Locating a crystal with a set isotopically pure lattice thermal conductivity at 300 K among crystals of space group Imm2

Among 14 crystals of space group Imm2, one with an isotopically pure lattice thermal conductivity at 300 K of 39.8 W/(m K) (tolerance 1.0 W/(m K)) is sought. Candidates are calculated one by one using PET-OMat-S in UPET. The candidates and their transverse speeds of sound, as obtained in earlier calculations, are listed here.

| candidate | transverse speed of sound (km/s) |
|---|---|
| Ga3Sb2P | 2.568 |
| Zn3TeSeS | 2.298 |
| Cd3TeSeS | 1.707 |
| AlGa2AsP2 | 3.421 |
| Al3P2N | 4.682 |
| In2Se2S | 1.630 |
| CdHg2S3 | 1.655 |
| GaIn4As2P3 | 2.522 |
| Ga2InAs3 | 2.449 |
| AlGa2Sb2As | 2.547 |
| Al3AsPN | 4.128 |
| MgHg2S3 | 1.762 |
| Ga2Se2S | 2.171 |
| Al3Sb2P | 2.996 |

Guiding rule, from earlier results for crystals of space group Imm2: the transverse speed of sound and the isotopically pure lattice thermal conductivity at 300 K mostly rise together, so a higher transverse speed of sound points to a higher isotopically pure lattice thermal conductivity at 300 K.

Starting with GaIn4As2P3, the calculated isotopically pure lattice thermal conductivity at 300 K is 17.2 W/(m K).

The value falls short of the target. Next is Al3AsPN, which has a higher transverse speed of sound (4.128 km/s). Result: 21.5 W/(m K).

The result is too low. Al3P2N, with a higher transverse speed of sound (4.682 km/s), follows and gives 39.4 W/(m K).

That matches the target of 39.8 W/(m K), so this crystal is the one sought. The search is complete after three runs.